### Si (P6_3/mmc): band gap controlled by pressure

For Si (P6_3/mmc), the pressure is sought at which the band gap equals 0.86 eV within 0.01 eV. All runs use G0W0@PBE in VASP 6.6.1. All structures were first relaxed with PBEsol. Calculations are available only at the following settings: 0, 2, 4 and 8 GPa.

Starting at 8 GPa yields 0.73 eV.
Too low a value at the very first setting, which lies at one end of the range, leaves settings on one side only. Of these, 2 GPa is tried next and gives 0.86 eV.
The search is complete after two runs, since the result lies within the tolerance.